Choosing the share of Hf replaced by Ti at which ZrHf3O8 (I-42m) attains a required lattice parameter c

We want the share of Hf replaced by Ti at which ZrHf3O8 (I-42m) has a lattice parameter c of 10.49 Å, within 0.01 Å. To find it, runs are made with PBE in CP2K 2026.2. A run may be requested at 0, 33.3, 66.7 and 100 %, but not at any other setting.

A first calculation at 100 % yields 10.63 Å. With the first setting already at the limit of the range and its result too high, every remaining candidate lies on one side. Next in line is 66.7 %, with a result of 10.55 Å.

Drawing a straight line through the last two results, we expect the target at about 42 %. The nearest setting we can use is 33.3 %. It gives 10.53 Å. The last step went the right way but not far enough, so the next run is at 0 %, further on. It gives 10.49 Å. The value lies inside the tolerance, so the search finishes with four runs.